### Reaching a target c-axis lattice thermal conductivity at 300 K in Al2O3 (R-3c) by varying the pressure

The question: at which pressure does the c-axis lattice thermal conductivity at 300 K of Al2O3 (R-3c) reach 49.75 W/(m K), within 0.40 W/(m K)? Calculations with PET-OMAD-S+D3(BJ) in UPET answer it. Runs are available only at 0, 2, 4 and 6 GPa.

The first run, at 0 GPa, gives 41.30 W/(m K). The first run used an extreme setting. Its value is too low. Only settings on one side remain. The next run uses 2 GPa. It gives 44.07 W/(m K).

Draw a straight line through the last two results. It meets the target near 6.1 GPa. We run the nearest setting, 6 GPa, and get 49.85 W/(m K). This meets the target within the tolerance. The search took three runs.